At what biaxial strain in the (001) plane does the volume per atom of NbVO5 (Pm) come to 12.070 Å³, to within 0.030 Å³? I looked for it with PBEsol, run in Quantum ESPRESSO. The runs are limited to -0.8, 0, +0.8 and +1.6 %.

I started at +0.8 %. That gives 12.438 Å³.

The current value is too high. The relevant fact here is that stretching a crystal usually gives it more volume. Following it, the next setting is −0.8 %. That run gives 12.086 Å³.

That is within the tolerance, so the search stops here.